## Picking a crystal by its minimum direct gap among crystals that contain nitrogen

Take 12 crystals that contain nitrogen. We're looking for a minimum direct gap of 5.076 eV, to within 0.200 eV. We compute one candidate at a time, with mBJ in VASP. The structures weren't relaxed with the same method. That was done beforehand with PBE. First, the mean atomic mass. We already have it for all of them:

```
candidate       structure  mean atomic mass (u)
Be2InN2Cl           P-6m2                  32.7
Li3NO4               Pnma                  12.4
InAlN2               P3m1                  42.5
Zn4SiGe3N8             P1                  38.7
Y2Sc2InN5          I4/mmm                  45.3
Sc2AlGaN4             R3m                  30.3
Al2GaIn2N5             Cm                  42.3
AlN           zinc blende                  20.5
Mg4Zr2SiSnN8           P1                  33.7
YAlGaN3              P3m1                  37.9
AlIn5N6                R3                  57.1
ScN              P6_3/mmc                  29.5
```

Earlier results for crystals that contain nitrogen show a pattern. Those with a higher mean atomic mass mostly have a smaller minimum direct gap. We use that to pick the next candidate.

1. First candidate: AlIn5N6. Result: 1.200 eV.
2. That's below the target. We go for a lower mean atomic mass: Mg4Zr2SiSnN8, with 33.7 u. Result: 3.777 eV.
3. The straight line through the last two results hits the target near 21.9 u in mean atomic mass. Of the crystals left, AlN is nearest, with 20.5 u. It comes out at 5.116 eV.

That is within the tolerance of the target. So we have found it, after three runs.